Among 11 crystals that contain sulfur, a crystal with an effective electron mass of 0.68 mₑ, within 0.02 mₑ, is sought. Each effective electron mass comes from a PBEsol calculation in GPAW 26.7.0, done one candidate after another.

From earlier calculations, the minimum direct gap is known for every candidate:

| candidate | minimum direct gap (eV) |
|---|---|
| PbSO3 (P2_1/m) | 3.216 |
| MgCuAgSiS4 (I-4) | 1.418 |
| Na2Zn2CS (P4mm) | 0.985 |
| ZnCdHg2S4 (Amm2) | 0.313 |
| NaInTeS (I2_12_12_1) | 1.552 |
| Cd2SeS (R3m) | 0.601 |
| LiTaS2 (P6_3/mmc) | 1.673 |
| NaLiS2 (P3m1) | 1.109 |
| YAlS3 (R32) | 1.792 |
| Cs2AlGaS4 (C2) | 3.162 |
| Zn2SeS (R3m) | 1.431 |

Earlier results for crystals that contain sulfur show that those with a larger minimum direct gap mostly have a larger effective electron mass, and this guides the choice.

For the first candidate, LiTaS2, the result is 0.46 mₑ. Cs2AlGaS4 follows, as its minimum direct gap of 3.162 eV is larger and the last result was too low. The result is 0.36 mₑ. Contrary to the rule of thumb, the value for Cs2AlGaS4 is further from the target, so more than minimum direct gap matters. The search proceeds. PbSO3 follows, as its minimum direct gap of 3.216 eV is larger and the last result was too low. The result is 0.69 mₑ. Here the result falls within the tolerance, identifying this crystal as the one looked for.